Calculations in SIESTA with PW91 give the formation energy of one candidate at a time. The search covers 14 crystals that contain lithium. The target is −1.46 eV/atom, within 0.10 eV/atom.

The mean nearest-neighbour distance of every candidate is known from earlier calculations. Here they are.

```
candidate   structure  mean nearest-neighbour distance (Å)
Sr3LiNbO6        R-3c                                2.172
Li4SiGeO6          Cm                                1.781
Li2Sb2SeS3         Pm                                2.598
Li5Zn2           R-3m                                2.693
LiScNb2O6      P4/mmm                                2.141
Li9Ge4       P6_3/mmc                                2.614
LiLa3Ag4        Im-3m                                3.209
LiBiO2       I4_1/amd                                2.388
Sr3LiSbO6        R-3c                                2.195
LiCr4SbO8       I-4m2                                2.024
LiMnPO4          Pnma                                1.729
LiHf2InO6        Pmm2                                2.026
LiLuO2       I4_1/amd                                2.212
Li5Sn2           R-3m                                2.808
```

We can use a trend here. Earlier results for crystals that contain lithium show that the formation energy is mostly higher where the mean nearest-neighbour distance is larger. This points to the next candidate.

For Sr3LiSbO6, the first candidate, the calculation gives −2.56 eV/atom. That is too low. So a crystal with a larger mean nearest-neighbour distance comes next: Li2Sb2SeS3, whose mean nearest-neighbour distance is 2.598 Å. It gives −0.69 eV/atom. Linear estimate: mean nearest-neighbour distance near 2.432 Å. Of the remaining crystals, LiBiO2 is closest (2.388 Å). The calculation gives −1.40 eV/atom. Close enough. This is the crystal with a result near −1.46 eV/atom, and no more candidates are needed.